Calculations with PBE in VASP 6.6.1 determine at which biaxial strain in the (001) plane the strain normal to the plane of TiV2WN4 (Pmm2) reaches -0.435 % within 0.080 %. Runs exist for -1.6, -0.8, +0.8 and +1.6 % and for no other setting.

Starting at -1.6 %, the result is 0.840 %. The value so far is too high. Since a crystal that is stretched in a plane usually gets thinner across it, the next setting is -0.8 %, which gives 0.409 %. A straight line through the last two runs reaches the target at about +0.77 %. The nearest available setting, +0.8 %, gives -0.394 %. This is within tolerance of the target, and the search ends.